Problem: at which biaxial strain in the (100) plane does the volume per atom of Fe4Co3Ni (I4/mmm) reach 11.07 Å³, within 0.03 Å³? We answer this with EAM calculations in LAMMPS. Calculations are available only at the following settings: -2.4, -1.2, 0, +1.2 and +2.4 %.

The first run, at −1.2 %, gives 11.23 Å³.

So far the result is too high. We know that stretching a crystal usually gives it more volume. Following that, the next run uses −2.4 % and yields 11.05 Å³. That value lies close enough to the target of 11.07 Å³, and the search stops after two runs.